Screening of crystals that contain arsenic for minimum direct gap

The search seeks, among 11 crystals that contain arsenic, one with a minimum direct gap of 1.610 eV to within 0.100 eV, calculating each candidate in turn with PBE0@PBE in GPAW 26.7.0. All structures are those obtained by prior relaxation with PBEsol. For each candidate the mean atomic mass is known beforehand:

```
candidate           mean atomic mass (u)
AlInAs2 (P-4m2)                       73
CaCd2As2 (P-3m1)                      83
AlAsO4 (I-4)                          28
Al2GaIn3As3P3 (Cm)                    65
Al4As3P (Pmm2)                        45
Al5As3P2 (Cm)                         42
K2NaGaAs2 (Ibam)                      53
Al2AsN (Cm)                           36
Ca3AsN (Pm-3m)                        42
B3AsP2 (P3m1)                         28
Al3SbAs2 (P3m1)                       59
```

Among crystals that contain arsenic, a higher mean atomic mass has mostly gone with a smaller minimum direct gap in earlier results. The choice of candidates follows this rule.

Ca3AsN is taken first and gives 2.398 eV. The value is too high. K2NaGaAs2 is calculated next, because its mean atomic mass of 53 u is higher. The result is 2.285 eV. Too high, so the search turns to a higher mean atomic mass, choosing Al3SbAs2 (59 u), which gives 1.710 eV. It is thus the crystal sought, found after three runs.